### Searching among crystals that contain niobium for a target density

Using PET-MAD-S 1.6 in UPET 0.3.1, we calculate the density of 13 crystals that contain niobium one by one until a value of 10.207 g/cm³, within 0.300 g/cm³, is found.

Each candidate's mean atomic mass is available beforehand and is shown below.

```
candidate           mean atomic mass (u)
NbRuN2 (P-3m1)                      55.5
NbWSi2Ge2 (C2/m)                    79.7
TaNb (P4/nmm)                      136.9
TaNb2CN2 (C2)                       67.8
Nb2CuAuSi4 (P-4m2)                  69.8
Nb3W3C5 (Cm)                        80.9
Ti2NbN3 (P-3m1)                     38.4
Ti2NbWO8 (Cm)                       41.7
ZrTi2NbSi4 (Pmmm)                   49.0
TaNb3Ru4 (Cmmm)                    108.0
NbO2 (rutile)                       41.6
Ti3Nb2Al11 (P4mm)                   39.1
TaNb2N3 (I4/mmm)                    68.1
```

For crystals that contain niobium, earlier results indicate that the density is mostly higher when the mean atomic mass is higher. The search makes use of this.

1. A first calculation for ZrTi2NbSi4 yields 5.167 g/cm³.
2. This is too low, so a crystal with a higher mean atomic mass comes next: TaNb3Ru4, whose mean atomic mass is 108.0 u. It gives 11.314 g/cm³.
3. The value exceeds the target, so we turn to a lower mean atomic mass and calculate Nb3W3C5 (80.9 u), which yields 11.749 g/cm³.
4. The result for Nb3W3C5 moved away from the target, against the rule of thumb, so the mean atomic mass is not all that counts. The search continues. With the result above the target, we continue with TaNb2CN2, whose mean atomic mass is lower at 67.8 u. It gives 10.157 g/cm³.

This crystal matches the target of 10.207 g/cm³ within the tolerance and is the one that was looked for.